Calculations with PET-OMat-S in UPET were used to find the share of Te replaced by Se at which MgCdTe2 (I-42d) attains a lattice parameter c of 12.220 Å, within 0.050 Å. No settings other than 0, 25, 50, 75 and 100 % can be used in the calculations.

At 75 %, the first calculation yielded 12.442 Å. The result exceeds the target. Since one run cannot indicate the direction, a further run was made at 50 %, which yielded 12.686 Å. A straight line through the last two runs reaches the target at about 98 %. The nearest available setting, 100 %, gave 12.228 Å. The value agrees with the target of 12.220 Å within the tolerance, and the search was therefore stopped after three runs.